## Search for a chosen band gap among crystals that contain zirconium

A band gap of 3.96 eV, within 0.20 eV, is sought among 10 crystals that contain zirconium. Candidates are calculated one after another with PBEsol in Quantum ESPRESSO.

The table lists the candidates with their formation energy. The values come from earlier calculations.

| candidate | formation energy (eV/atom) |
|---|---|
| ZrCdO3 (cubic perovskite) | -2.172 |
| ZrHf3O8 (P-42m) | -3.600 |
| Ca2ZrHfO6 (I4/m) | -3.367 |
| ZrCrCN (Cm) | -0.798 |
| ZrAl3 (I4/mmm) | -0.512 |
| Ca2ZrTiO6 (Pmm2) | -3.240 |
| ZrHfSn2O6 (P4/mmm) | -2.426 |
| Zr2TiNbN4 (P4/mmm) | -1.733 |
| ZrSi3O8 (Cmmm) | -2.807 |
| Mg2ZrTiO6 (I4/m) | -2.813 |

Among crystals that contain zirconium, a higher formation energy mostly goes with a smaller band gap, according to earlier results. The search made use of this.

The search begins with ZrHfSn2O6, which gives 1.70 eV. This is too low. A crystal with a lower formation energy is next. This is ZrHf3O8, with a formation energy of -3.600 eV/atom. It gives 4.45 eV. The last two results define a straight line. It reaches the target near a formation energy of -3.391 eV/atom. Ca2ZrHfO6, with -3.367 eV/atom, is closest. It yields 3.91 eV. The crystal meets the condition. The search took three runs.